This section determines the biaxial strain in the (001) plane for which LaSb (rock salt) attains a volume per atom of 31.18 Å³, to within 0.09 Å³, using LDA calculations in CP2K. Only the settings -3, -2, -1 and 0 % are available for the runs.

As a starting point, a run at 0 % yields 32.98 Å³. So far the value is too high. Since stretching a crystal usually gives it more volume, the next setting should lie on the side that corrects this, and -2 % was chosen. It gave 31.79 Å³.

A straight line through the last two results reaches the target at about -3.0 %. The nearest available setting is -3 %, which gives 31.20 Å³. This is within the tolerance, and the search ends here after three runs.

The runs discussed so far are summarised in the table below, which keeps the order in which they were performed.

```json
[
  {"strain (%)": 0, "volume per atom (Å³)": 32.98},
  {"strain (%)": -2, "volume per atom (Å³)": 31.79},
  {"strain (%)": -3, "volume per atom (Å³)": 31.20}
]
```